At which strain along [111] under uniaxial stress does SrSnO3 (cubic perovskite) have a band gap of 0.72 eV, within 0.01 eV? The calculations below, done with LDA in FLEUR MaX-R8.1, answer this. Before these calculations, the structures were relaxed with PBE, a different method. We can only run the calculations at -2, -1, 0, +1 and +2 %.

Run one, at -2 %: 0.88 eV. With the first run at the limit of the range giving a value that was too high, every remaining setting lies on one side of it. Next in line was 0 %, which gave 0.80 eV.

The last two runs give a linear estimate of about +2.0 %. The next run is at +2 %, the nearest setting, and gives 0.65 eV. A linear estimate through the last two runs gives about +1.1 %. +1 % is the nearest setting there, with 0.73 eV. This lies within the tolerance of the target, which ends the search.